# Reaching a target band gap in HfSeS (P3m1) by varying the number of layers

Which number of layers gives HfSeS (P3m1) a band gap of 0.54 eV, within 0.01 eV? We find out by calculation with PBE+D3(BJ) in GPAW. Runs are available only at 1, 2, 3 and 4 layers.

The starting point is 1 layer. There the value is 0.73 eV. The search starts at the edge of the range of settings. That first value is already too high. So every remaining candidate lies on one side. Next comes 2 layers. The result is 0.65 eV. The value moved toward the target but did not reach it. We continue to 3 layers, which gives 0.58 eV. The direction was correct. The step was too short. At 4 layers, further along, the value is 0.54 eV. The result is close enough to 0.54 eV. The search is complete after four runs.